The task is to find the biaxial strain in the (0001) plane that brings the maximum zone-centre phonon frequency without LO shift of GaSe (P-6m2) to 310 cm⁻¹, within 1 cm⁻¹. Each run is a calculation with PET-MAD-S 1.6+D3(BJ) in UPET. Runs are possible only at the settings -2.25, -1.5, -0.75 and 0 %.

At -1.5 %, the calculation gives 315 cm⁻¹. That is too high. A single point does not show the trend. A run at -0.75 % gives 310 cm⁻¹. The tolerance is met. The search took two runs.